For SrHfAl2O6 (P4/mmm), at which pressure does the volume per atom come to 9.51 Å³ within 0.03 Å³? This is settled by PBEsol calculations in the unnamed code. Only 0, 5, 10 and 15 GPa are on offer as run settings.

At 15 GPa the calculation returns 9.32 Å³.

Because pressure lowers the volume per atom, and the current value is too low, 5 GPa is the setting to try next. It gives 9.70 Å³.

Drawing a straight line through the last two points puts the target near 10.0 GPa. We run the nearest available setting, 10 GPa, and get 9.50 Å³.

This meets the target of 9.51 Å³ to within the tolerance, and the search ends.

For the record, every run described above, oldest first:

```
pressure (GPa)  volume per atom (Å³)
15                              9.32
5                               9.70
10                              9.50
```